Target: a density of 5.11 g/cm³ for Si5Ge5Pb2 (P3m1), within 0.01 g/cm³. Setting varied: biaxial strain in the (0001) plane. Method: r2SCAN in the unnamed code. Values are available at -1.6, -0.8, 0, +0.8 and +1.6 %. Other settings have no entries.

The search begins at −1.6 %, with a result of 5.36 g/cm³.

The current value is too high. The next setting is −0.8 %, because stretching a crystal usually lowers its density. The result is 5.30 g/cm³.

Drawing a straight line through the last two results puts the target near +1.73 %. The closest setting we can use is +1.6 %. The result is 5.11 g/cm³.

The target is met within the tolerance. The search ends after three runs.

The runs are listed here in the order they were made.

| strain (%) | density (g/cm³) |
|---|---|
| −1.6 | 5.36 |
| −0.8 | 5.30 |
| 1.6 | 5.11 |